The search concerned Ge3Se4O2 (P1): at which biaxial strain in the (010) plane would its density be 4.50 g/cm³, within 0.01 g/cm³? It was carried out with PBEsol in VASP. No settings other than -2.4, -1.2, 0, +1.2 and +2.4 % could be used for the runs.

A first run was made at 0 %. It gave 4.64 g/cm³. So far the result had been too high. It is known that stretching a crystal usually lowers its density. The search therefore moved to +2.4 %, and this gave 4.50 g/cm³. Since the value was within the tolerance, the search concluded, having required two runs in all.